We search 13 crystals that contain beryllium for a formation energy of −2.862 eV/atom, allowing 0.100 eV/atom. The candidates are calculated one after another with SevenNet-l3i5, using SevenNet 0.13.0.

From earlier calculations we know the volume per atom of each candidate. These values are collected below.

\begin{tabular}{lrr}
\hline
candidate & structure & volume per atom (Å³) \\
\hline
KBe2BCl2O3 & R32 & 16.9 \\
Be2Cd2TeSe3 & Pmm2 & 24.6 \\
Be3CdTe4 & P-43m & 26.2 \\
ZnBeSe2 & I-42d & 20.4 \\
BeCdSeS & Pmm2 & 21.4 \\
MnBeSeS & Pmm2 & 20.0 \\
NaBe2BO3F2 & R32 & 11.0 \\
BePbSeS & Pmm2 & 24.2 \\
RbBe2BO3F2 & R32 & 13.2 \\
MgBePb2As4 & I-4 & 27.0 \\
MnBe3Se4 & P-43m & 19.7 \\
BeTe & zinc blende & 22.8 \\
BePbS2 & R-3m & 18.6 \\
\hline
\end{tabular}

Among crystals that contain beryllium, a larger volume per atom mostly goes with a higher formation energy, according to earlier results. We use this to choose the next candidate.

1. We begin with BePbS2. Its formation energy comes out as −0.353 eV/atom.
2. Too high. A smaller volume per atom should help, so the next candidate is NaBe2BO3F2, with a volume per atom of 11.0 Å³. It gives −2.798 eV/atom.

This is the crystal we were looking for, so the search ends here.